# Locating a crystal with a given band gap among crystals of space group C2

Which of 15 crystals of space group C2 has a band gap of 4.3 eV, to within 0.2 eV? We calculate the band gap with PBEsol in CP2K 2026.2, one candidate at a time. For reference, the table below lists the volume per atom of every candidate, taken from earlier calculations.

| candidate | volume per atom (Å³) |
|---|---|
| Si2Ge3SnN8 | 11.5 |
| GeSnO4 | 18.8 |
| Al2In4B2Sb3As5 | 25.4 |
| Na2TaNbO6 | 13.6 |
| Zn2Si2Sb3As | 26.3 |
| Si3Ge5Pb2 | 25.7 |
| K2TaNbO6 | 15.7 |
| Ga2In3P5 | 23.5 |
| TaNb3P4 | 15.6 |
| LaYNb2O8 | 12.9 |
| Li2TaNbO6 | 12.0 |
| ScB3O6 | 11.6 |
| AlGaCu2Se2S2 | 20.0 |
| Hf2Si3Ge | 16.3 |
| Y2TaNbO8 | 12.1 |

Among crystals of space group C2, a larger volume per atom has mostly gone together with a smaller band gap in earlier results, and we use this to choose.

Our first choice is K2TaNbO6. Its band gap is 3.8 eV. That is too low, so next we take a crystal with a smaller volume per atom: Na2TaNbO6, whose volume per atom is 13.6 Å³. It gives 3.9 eV. To bring the value up, we pick Y2TaNbO8, whose volume per atom of 12.1 Å³ is smaller. This yields 3.6 eV. The result for Y2TaNbO8 moved away from the target, against the rule of thumb, so the volume per atom is evidently not all that counts. We continue the search. To bring the value up, we pick ScB3O6, whose volume per atom of 11.6 Å³ is smaller. This yields 4.2 eV. This is the crystal we were looking for, and the search ends here.